Among 9 point defects in crystals that contain germanium, which one has a substitution energy of 1.49 eV, to within 0.06 eV? Candidates are calculated one after the other with SevenNet-l3i5 in SevenNet 0.13.0. For all candidates, the change in volume per atom has already been calculated. The values are collected below.

| candidate | crystal structure | defect | change in volume (%) |
|---|---|---|---|
| MgGeP2 | I-42d | Sn-doped, cell of 32 atoms | 2.078 |
| Si14GeC | P-42m | P-doped, cell of 32 atoms | -0.154 |
| ZrHfGe2O8 | I-4 | Si-doped, cell of 24 atoms | -1.625 |
| GeSn | P3m1 | Ga-doped, cell of 32 atoms | -1.411 |
| NiPd2RuGe2 | P-4m2 | Mn-doped, cell of 24 atoms | -0.837 |
| Ca2Ge | I4/mmm | Na-doped, +1.5% biaxial strain in the (001) plane, cell of 24 atoms | -0.471 |
| Co3RuSi3Ge | R3 | Pt-doped, cell of 32 atoms | 0.654 |
| Hf2Ge | I4/mcm | Ta-doped, cell of 24 atoms | -0.772 |
| MgGeAs2 | I-42d | Se-doped, cell of 32 atoms | 0.858 |

For point defects in crystals that contain germanium, previous results indicate that the substitution energy is mostly higher where the change in volume per atom is larger. The next candidate is chosen on this basis. The first candidate is Na-doped Ca2Ge, whose substitution energy comes out as 0.80 eV. The value lies below the target. The search therefore moves to P-doped Si14GeC, whose change in volume per atom of -0.154 % is larger, and obtains 0.05 eV. The outcome for P-doped Si14GeC runs against the rule of thumb, as it moves away from the target. The change in volume per atom is therefore not a complete guide, and further candidates are considered. Since the result falls short of the target, the next candidate should have a larger change in volume per atom. Pt-doped Co3RuSi3Ge, at 0.654 %, is selected and yields 0.06 eV. Being below the target, this result points to a crystal with a larger change in volume per atom. Sn-doped MgGeP2, whose change in volume per atom is 2.078 %, gives 1.45 eV. This crystal is therefore the one sought, and the search ends after four runs.